## ScIn3O6 (R3): the share of In replaced by Ga required for a prescribed lattice parameter a

We sought the share of In replaced by Ga at which the lattice parameter a of ScIn3O6 (R3) reaches 5.13 Å, within 0.02 Å, using PBE calculations in VASP 6.6.1. Runs can be carried out only at 0, 33.3, 66.7 and 100 %, with no intermediate settings.

The first run, at 0 %, gives 5.52 Å. With the first run placed at one end of the range of settings and its result too high, all remaining candidates lie on a single side. Among them, 66.7 % comes next, and it gives 5.28 Å.

This moves toward the target without reaching it, and the next run, further on at 100 %, yields 5.14 Å. The value is within the tolerance, which ends the search.